We determine the biaxial strain in the (001) plane at which the strain normal to the plane of Hf2VCN2 (Immm) reaches 0.95 % to within 0.20 %, using PET-MAD-S 1.6 calculations performed with UPET. Calculations could be carried out only at -2.4, -1.2, +1.2 and +2.4 %.

At -2.4 %, the first result is 2.10 %. The value obtained so far is too high. Since a crystal that is stretched in a plane usually gets thinner across it, the next run used +1.2 %, which gave -0.98 %. From a linear estimate through the last two points, the target is expected near -1.1 %. We therefore run at -1.2 %, the closest available setting, and obtain 1.03 %. This meets the target: at -1.2 %, the value is 1.03 %, after three runs in total.

A summary of all runs, arranged in the order in which they were made, is provided below.

```
strain (%)	normal strain (%)
-2.4	2.10
1.2	-0.98
-1.2	1.03
```